**A search over the pressure for a target band gap of LiBr (rock salt)**

This search targets a band gap of 5.247 eV (within 0.030 eV) for LiBr (rock salt) by varying the pressure. All runs use PBE+D4 in CP2K 2026.2. Calculations were feasible at 0, 1.5, 3 and 6 GPa and at no other setting.

At 0 GPa, the first calculation yields 5.040 eV. My first result, obtained at one limit of the settings, was below the target. With only one direction left to explore, I ran 3 GPa next and obtained 5.453 eV. Drawing a straight line through the two most recent results, I place the target at about 1.5 GPa. The calculation at 1.5 GPa, the closest setting available, yields 5.258 eV. This is close enough to 5.247 eV to meet the tolerance, and I stopped there.